To find the biaxial strain in the (001) plane at which the strain normal to the plane of Al2Cu (antifluorite) is 1.24 %, within 0.20 %, I ran a series of calculations with PBE in SIESTA. The settings open to us are -3, -1.5, +1.5 and +3 %, and no other values can be run.

At -3 %, the first calculation came out at 2.68 %. The value so far was too high, and since a crystal that is stretched in a plane usually gets thinner across it, the next setting had to lie on the side that corrects this. I chose -1.5 %, which gave 1.33 %. Since this lies within the tolerance, the search was complete after two runs.